Which pressure gives BeS (wurtzite) the wanted band gap

This search looks for the pressure at which the band gap of BeS (wurtzite) comes to 2.76 eV, within 0.04 eV, using PBEsol in VASP. Our setup supports runs at 0, 5, 10 and 20 GPa only.

The first run, at 0 GPa, gives 3.45 eV.

The first run uses a setting at the end of the available range and gives a value that is too high. Only settings on one side remain, so the next run uses 10 GPa, which gives 3.08 eV.

A straight line through the last two runs reaches the target at about 18.6 GPa. The nearest available setting is 20 GPa, which gives 2.75 eV.

The target of 2.76 eV is met within the tolerance, so no further run is needed.

For reference, the following table lists the runs described above in chronological order.

```
pressure (GPa)  band gap (eV)
0                        3.45
10                       3.08
20                       2.75
```